**Finding a target electron affinity among films that contain sulfur**

15 films that contain sulfur. Looking for an electron affinity of 4.60 eV (within 0.06 eV). One calculation per candidate, LDA in CP2K 2026.2. Geometry came from an earlier relaxation with r2SCAN, not with the method used here. Each candidate already has a calculated band gap. The values are below.

```json
[
  {"candidate": "Zn2CdS3(110)", "crystal structure": "Cmc2_1", "film": "17.5 Å", "band gap (eV)": 1.8},
  {"candidate": "AlCuS2(110)", "crystal structure": "I-42d", "film": "3.7 Å", "band gap (eV)": 2.7},
  {"candidate": "ZnS(110)", "crystal structure": "zinc blende", "film": "9.5 Å", "band gap (eV)": 2.2},
  {"candidate": "Na4ZnCdS4(001)", "crystal structure": "I222", "film": "5.4 Å", "band gap (eV)": 1.9},
  {"candidate": "Cd3SeS2(11-20)", "crystal structure": "P-3m1", "film": "3.9 Å", "band gap (eV)": 0.9},
  {"candidate": "CuInS2(110)", "crystal structure": "I-42d", "film": "7.8 Å", "band gap (eV)": 0.7},
  {"candidate": "CdBiS2Br(010)", "crystal structure": "C2/m", "film": "4.0 Å", "band gap (eV)": 2.2},
  {"candidate": "Zn5SeS4(100)", "crystal structure": "Imm2", "film": "3.8 Å", "band gap (eV)": 2.8},
  {"candidate": "ZnCd2Se2S(100)", "crystal structure": "I-4m2", "film": "8.4 Å", "band gap (eV)": 1.4},
  {"candidate": "Cd2SeS(11-20)", "crystal structure": "P3m1", "film": "4.2 Å", "band gap (eV)": 2.3},
  {"candidate": "KCSN(010)", "crystal structure": "Pbcm", "film": "13.1 Å", "band gap (eV)": 4.1},
  {"candidate": "Cd2HgTe2S(010)", "crystal structure": "Imm2", "film": "4.5 Å", "band gap (eV)": 1.1},
  {"candidate": "CdPb4Te4S(11-20)", "crystal structure": "R3m", "film": "8.8 Å", "band gap (eV)": 0.9},
  {"candidate": "Zn5TeS4(100)", "crystal structure": "I-4m2", "film": "5.9 Å", "band gap (eV)": 1.4},
  {"candidate": "Pb5Se2S3(11-20)", "crystal structure": "R-3m", "film": "8.5 Å", "band gap (eV)": 1.1}
]
```

We pick using a trend seen before in films that contain sulfur. Those with a larger band gap mostly have a smaller electron affinity. The trend is not assumed beyond films that contain sulfur.

First candidate: ZnS(110). Electron affinity: 3.81 eV. Under target, so smaller band gap next. Candidate Cd2HgTe2S(010), band gap 1.1 eV. Result: 4.36 eV. This is below the target, so a crystal with a smaller band gap is next: CuInS2(110), with 0.7 eV. It gives 4.61 eV. The crystal we looked for is found. The search ends.